### Biaxial strain in the (001) plane and the band gap of Al2GaN3 (Cmc2_1): locating a target value

Exercise: at which biaxial strain in the (001) plane does the band gap of Al2GaN3 (Cmc2_1) reach 3.37 eV, within 0.01 eV? We answer this with calculations using PBEsol in Quantum ESPRESSO. The allowed settings are -2.4, -1.6, -0.8 and 0 %. We cannot run a calculation at any other setting.

The first run is at 0 %. It gives 3.28 eV. Step 2. The value from the first run is too low. That run used an end setting, so all remaining settings lie on one side of it. We take −1.6 % next. The result is 3.37 eV. That is within the tolerance, and no further run is needed.